The goal is the biaxial strain in the (0001) plane that brings the volume per atom of MnFeGe2 (P6/mmm) to 13.54 Å³, with a tolerance of 0.02 Å³. The runs use LDA in Quantum ESPRESSO. For this question, the workflow performs runs at -0.5, 0, +0.5 and +1 % and at no intermediate setting.

A first run at +0.5 % returns 13.73 Å³.

The current result is too high, and stretching a crystal usually gives it more volume. The next run therefore uses 0 % and yields 13.63 Å³.

The last two runs, joined by a straight line, point to roughly -0.45 %. At -0.5 %, the nearest available setting, the result is 13.53 Å³.

The result matches the target of 13.54 Å³ within the tolerance, and the search stops after three runs.